We ask at which biaxial strain in the (0001) plane the mean nearest-neighbour distance of Mo2Se3S (P3m1) reaches 2.495 Å, within 0.002 Å, and answer with PET-OMat-S+D3(BJ) calculations in UPET. Here the calculation accepts only a few settings, namely -3, -1.5, 0, +1.5 and +3 %.

We begin at 0 %, which gives 2.484 Å.

So far the result is too low. We know that stretching a crystal usually moves its atoms apart. This points us to +1.5 %, and the run there gives 2.494 Å.

That value lies close enough to the target, 2.495 Å, and we stop after two runs.